Finding the share of As replaced by Sb that gives Al5As4P (Imm2) the wanted volume per atom

I am looking for the share of As replaced by Sb at which the volume per atom of Al5As4P (Imm2) comes to 23.2 Å³ (within 0.2 Å³), using WC in SIESTA. I have set up calculations at 0, 25, 50, 75 and 100 % only. Settings between these values are not possible.

My first calculation was at 0 %. The result is 22.7 Å³. First run: extreme setting, value too low. Remaining settings lie on one side. Run at 25 % gives 23.8 Å³. No setting meets the tolerance. The target of 23.2 Å³ lies between the results for 0 % and 25 %, which are neighbours among the available settings, but neither result is close enough. The closer of the two is 0 %, at 22.7 Å³. A straight line between the two results reaches the target at about 11 %.